We want the strain along [1-100] under uniaxial stress at which SiC (R3m) has a volume per atom of 10.263 Å³. A deviation of up to 0.020 Å³ is acceptable. The calculations use MEAM in LAMMPS. Only the settings -3, -1.5, 0, +1.5 and +3 % are open to us.

We begin at 0 %. The result is 10.351 Å³. At this point the value is too high. A known fact helps here: stretching a crystal usually gives it more volume. It points the search toward −1.5 %. The value for −1.5 % is 10.271 Å³. That result is close enough to the target of 10.263 Å³. The search stops here.